Which pressure gives SiO2 (P3_221) a volume per atom of 10.079 Å³, within 0.200 Å³? To find out, we calculate the volume per atom with PBE in GPAW at several settings. Only the settings 0, 5, 10 and 20 GPa are open to calculation, and no values in between can be tried.

Starting at 0 GPa, we find 13.399 Å³. So far the value is too high. Physics gives a clear hint here: pressure lowers the volume per atom. Following that hint, we move to 5 GPa and obtain 11.966 Å³.

The last two points, joined by a straight line, reach the target at about 11.6 GPa. At 10 GPa, the nearest setting, the result is 11.101 Å³. By a straight-line estimate from the two latest runs, we need about 15.9 GPa. The closest setting is 20 GPa, which gives 9.965 Å³. That is close enough to the target of 10.079 Å³, so we stop.